For HfO2 (P4_2/nmc), the question is at which biaxial strain in the (001) plane the band gap reaches 4.46 eV, within 0.01 eV. Calculations with rVV10 in Quantum ESPRESSO answer it one run at a time. Only the following settings can be computed: 0, +0.5, +1 and +1.5 %.

At +0.5 %, the starting point, the result is 4.54 eV.

That is too high, and a single run does not show which way to move, so a second run is made at +1 %. It gives 4.46 eV.

The value now falls within the accepted range around the target, so the search is complete after two runs.